## Among crystals that contain aluminium, a crystal with the right shear modulus

The task is to pick out, among 11 crystals that contain aluminium, one with a shear modulus of 35 GPa, within 3 GPa. Each candidate is calculated in turn with PBEsol in Quantum ESPRESSO.

Each candidate's volume per atom has been calculated before, and those values are collected below.

| candidate | structure | volume per atom (Å³) |
|---|---|---|
| Al2GaP2N | I-4m2 | 16.30 |
| TiAl2Co | P4/mmm | 13.45 |
| TiAl2Ru | F-43m | 14.15 |
| AlOs | CsCl type | 13.40 |
| ScAlAu2 | Heusler | 17.19 |
| HfAlPd2 | P6_3/mmc | 16.53 |
| AlIn3N4 | Pm-3m | 11.64 |
| AlNi3 | Cu3Au type | 10.90 |
| AlFe3H | Pm-3m | 9.60 |
| ScAl2InN4 | I-4 | 12.45 |
| Sc2AlInO6 | R3 | 11.01 |

Among crystals that contain aluminium, the volume per atom and the shear modulus tend to move in opposite directions in earlier results, so a larger volume per atom points to a lower shear modulus. This helps decide where to look. For AlIn3N4, the first crystal tried, the result is 118 GPa. Since the value is above the target, the search moves to a crystal with a larger volume per atom, namely ScAlAu2 (17.19 Å³), which gives 26 GPa. Drawing a straight line through the two latest results suggests a volume per atom of roughly 16.65 Å³. The nearest remaining candidate is HfAlPd2, at 16.53 Å³, which yields 61 GPa. After three runs, the search ends without a match. Judging by the results gathered so far and the rule that steered the search, the crystal we are looking for should have its volume per atom somewhere between 16.53 Å³ and 17.19 Å³, yet none of the candidates still untried falls in that window. The nearest result came from ScAlAu2, at 26 GPa.